### Locating a given formation energy among crystals that contain tantalum

A search was made among 11 crystals that contain tantalum for a formation energy of -0.3438 eV/atom, within 0.0400 eV/atom, with each candidate calculated in turn using PET-OMat-S in UPET. Earlier calculations had already provided the mean nearest-neighbour distance for each candidate, as shown below.

| candidate | structure | mean nearest-neighbour distance (Å) |
|---|---|---|
| TaW2C3 | P-6m2 | 2.2104 |
| TaMnAlNi | F-43m | 2.5909 |
| TaCoPtRu | P4mm | 2.6197 |
| ZrTi2TaVN5 | Imm2 | 2.1418 |
| Zr2TaCo2Si3 | Cmc2_1 | 2.4318 |
| LiTaNCl | P-6m2 | 2.3379 |
| TaAlMoC | P6_3mc | 2.3019 |
| HfTaC2 | P4/mmm | 2.2727 |
| LiScTa | P6_3/mmc | 2.7313 |
| TaRh3 | Cu3Au type | 2.7525 |
| TiTa2Nb2N5 | R3m | 2.1797 |

The choice of candidates was guided by earlier results for crystals that contain tantalum, in which the formation energy was mostly higher where the mean nearest-neighbour distance was larger.

Starting with LiScTa, the calculation gave 0.3738 eV/atom. Being too high, the result led to the choice of Zr2TaCo2Si3, a crystal with a smaller mean nearest-neighbour distance of 2.4318 Å, which yielded -0.7945 eV/atom. A straight line through the last two results put the target at a mean nearest-neighbour distance of about 2.5473 Å. Of the candidates left, TaMnAlNi came nearest, at 2.5909 Å, and it gave -0.3301 eV/atom. With this result the search was complete, as the crystal met the target.